Selecting a crystal by its maximum zone-centre phonon frequency without LO shift from among crystals that contain hafnium

We search 15 crystals that contain hafnium for one whose maximum zone-centre phonon frequency without LO shift equals 390.14 cm⁻¹ within 30.00 cm⁻¹. Each candidate requires a calculation with PET-OMat-S, carried out in UPET 0.3.1. The table below lists the mean nearest-neighbour distance of every candidate, taken from earlier calculations.

| candidate | structure | mean nearest-neighbour distance (Å) |
|---|---|---|
| Hf2SiC | Pmmn | 2.3425 |
| Hf5C2N3 | I4/mmm | 2.2541 |
| HfTaNbC3 | I4mm | 2.2455 |
| ScHfSn | P4/nmm | 3.0092 |
| ZrHfSi4 | F222 | 2.6513 |
| ZrHfNiP | P2_1/m | 2.4945 |
| HfNbSi4 | F222 | 2.5934 |
| HfSi5N8 | R-3m | 1.8527 |
| Mg4HfSi2SnN8 | P1 | 1.8789 |
| BaSrHf2Au4Bi4 | R3m | 2.9547 |
| LiHf2 | I4/mmm | 3.0225 |
| ErZrHf2 | Pmm2 | 3.1894 |
| Hf2W2CN3 | P-6m2 | 2.2429 |
| HfSiSn2O8 | I-4 | 1.8887 |
| Hf3TiN2 | Amm2 | 2.1749 |

Among crystals that contain hafnium, a larger mean nearest-neighbour distance has mostly been found together with a lower maximum zone-centre phonon frequency without LO shift in earlier results. The search makes use of this.

The search opens with HfSiSn2O8. Its maximum zone-centre phonon frequency without LO shift is 797.17 cm⁻¹.

Too high. We move to a larger mean nearest-neighbour distance and take HfNbSi4, whose mean nearest-neighbour distance is 2.5934 Å. The result is 386.26 cm⁻¹.

The result falls within the tolerance, and the search among the crystals stops here after two runs.